For 13 crystals of space group F-43m, PBE calculations in GPAW 26.7.0 determine the density of states near the Fermi level one crystal at a time until one matches 0.51 states/eV per atom within 0.02 states/eV per atom. The following table lists the volume per atom for each candidate, taken from earlier calculations.

```
candidate	volume per atom (Å³)
MnAlCoSn	15.2
MnInNiSn	18.3
ZrHfMo4	18.2
MnNiRhPb	15.7
K2InTl	34.0
TiPd5	16.1
AlCu2Mo	13.9
ZrPd5	16.6
HfPd5	16.5
MnAlPtSn	17.4
Mg2AuGe	19.2
NiCu2Sn	14.0
MgAu4Sn	20.6
```

In earlier results, crystals of space group F-43m whose volume per atom is larger mostly show a density of states near the Fermi level that is lower. The choice of candidates relies on this. The first candidate is ZrHfMo4, with a density of states near the Fermi level of 0.55 states/eV per atom. That is too high, so the next candidate has a larger volume per atom: Mg2AuGe, at 19.2 Å³. It gives 0.51 states/eV per atom. This is the crystal the search looks for, so the search stops.